**How to pick, from crystals that contain magnesium, a crystal with a chosen density**

Here we search 16 crystals that contain magnesium for one with a density of 11.3 g/cm³, with a tolerance of 0.2 g/cm³. Each step is a PET-OMAD-S calculation in UPET for a single candidate.

Before starting, it helps to list what we already know: the mean atomic mass of every candidate.

| candidate | structure | mean atomic mass (u) |
|---|---|---|
| MgSnTeSe | P4/mmm | 87.4 |
| MgPd | P4/mmm | 65.4 |
| MgCdSe2 | R3m | 73.7 |
| MgZnW2O6 | R3 | 55.3 |
| Mg4Cu4Sn3Sb | P-43m | 69.1 |
| MgZnSi2N4 | Pc | 25.2 |
| Na4MgAu | I422 | 52.2 |
| MgZn8CdSe10 | Pm | 72.5 |
| MgPt | WC type | 109.7 |
| MgS | P4_2/mnm | 28.2 |
| CaMg2Te3 | P-3m1 | 78.6 |
| MgHgSe2 | P6_3mc | 95.7 |
| Mg3PN | Pnma | 23.6 |
| Mg3Zn2CdSe3S3 | P31m | 54.1 |
| MgZnO2 | Pmn2_1 | 30.4 |
| Mg4Te2SeS | P1 | 57.9 |

A useful pattern from earlier results: among crystals that contain magnesium, a higher mean atomic mass mostly comes with a higher density. We will use this as a guide.

First up is MgPd, for which we obtain 7.0 g/cm³. The result is below the target. Following the rule of thumb, we move to a higher mean atomic mass and choose MgPt (109.7 u), which gives 11.4 g/cm³. This crystal matches the target closely enough, and the search is complete.